At which share of Ag replaced by Pt does the formation energy of Al2AgAu (P-1) reach -0.314 eV/atom, within 0.030 eV/atom? Calculations with HSE06 in the unnamed plane-wave code are used to find out. Runs can be done only at 0, 25, 50, 75 and 100 %, and at no other settings.

Run one is at 75 % and comes out at -0.657 eV/atom. The result falls short of the target. To see which way to go, a second run at 50 % follows, giving -0.514 eV/atom. A straight line through the last two runs reaches the target at about 15 %. The nearest available setting is 25 %, which gives -0.367 eV/atom. Still not far enough, although the direction was right. At 0 %, the result is -0.230 eV/atom. No setting hits the target. 0 % and 25 % are neighbouring settings whose results bracket -0.314 eV/atom, but neither is within tolerance. The closer one is 25 %, at -0.367 eV/atom, and a straight line between the two results crosses -0.314 eV/atom at about 15 %.

All of the runs above appear in the following table, in order of execution.

```
share replaced (%),formation energy (eV/atom)
75,-0.657
50,-0.514
25,-0.367
0,-0.230
```